Selecting among crystals of space group P3m1 by their minimum direct gap

Using HSE06+D3(BJ) in VASP, we went through 11 crystals of space group P3m1 one candidate at a time, looking for one with a minimum direct gap of 0.79 eV, within 0.04 eV. Before the calculations reported here, each structure was relaxed with PBEsol.

We start from the mean atomic mass, known in advance for all candidates:

| candidate | mean atomic mass (u) |
|---|---|
| LaAgSeO | 85 |
| Zn2Hg2SeS3 | 88 |
| CaGaSiH | 35 |
| In2AsP | 84 |
| ZnCdSe2 | 84 |
| Cd2HgSeS2 | 95 |
| CaGaGeH | 46 |
| CaGaSnH | 57 |
| In3AsP2 | 80 |
| ZnCdTeSe | 96 |
| AlIn2SbAs2 | 88 |

Earlier results for crystals of space group P3m1 show that those with a higher mean atomic mass mostly have a smaller minimum direct gap, and we use this to guide the choice among them. The search starts with ZnCdSe2, which gives 1.80 eV. To bring the result down, we pick a crystal with a higher mean atomic mass, namely ZnCdTeSe (96 u), and obtain 0.81 eV. This is within the tolerance of the target value, so this crystal is the one we were looking for, found after two runs.